At which biaxial strain in the (0001) plane does GaIn3O6 (R3) reach a density of 7.038 g/cm³, within 0.009 g/cm³? This is determined by calculations with MACE-MPA-0 in MACE 0.3.16. The permitted settings are -2.4, -1.6, -0.8 and 0 %. No other values can be requested.

Starting value: 6.867 g/cm³ at 0 %. The current value is too low. Since stretching a crystal usually lowers its density, the next setting is -1.6 %, which gives 6.985 g/cm³. A linear estimate based on the last two runs gives -2.32 %. The closest available setting is -2.4 %. It yields 7.044 g/cm³. That lies within the tolerance, so no further runs are made.